We want the pressure at which BeO (wurtzite) has a maximum zone-centre phonon frequency without LO shift of 879 cm⁻¹. A tolerance of 2 cm⁻¹ is allowed. The runs use PBEsol in Quantum ESPRESSO. Only 0, 3, 6 and 12 GPa can be used as settings.

We start at 0 GPa. The result is 868 cm⁻¹.

As the first run was made at an end of the range and fell short, there is just one direction left to explore. Trying 3 GPa gives 879 cm⁻¹.

This is within the tolerance. The search ends after two runs.